For WO3 (ReO3 type), the biaxial strain in the (001) plane giving a density of 6.505 g/cm³, to within 0.010 g/cm³, was sought through a series of calculations with PET-OMat-S in UPET 0.3.1. Calculations could be carried out only at 0, +0.8, +1.6 and +2.4 %.

At 0 %, the starting point, the result was 6.708 g/cm³. +0.8 % was tried next and gave 6.608 g/cm³. It had been chosen because the value was too high and because stretching a crystal usually lowers its density. A straight line through the last two runs reached the target at about +1.62 %. The nearest available setting, +1.6 %, gave 6.502 g/cm³. This was within the tolerance, and the search ended.

The runs described above are listed below in the order in which they were made.

| strain (%) | density (g/cm³) |
|---|---|
| 0 | 6.708 |
| 0.8 | 6.608 |
| 1.6 | 6.502 |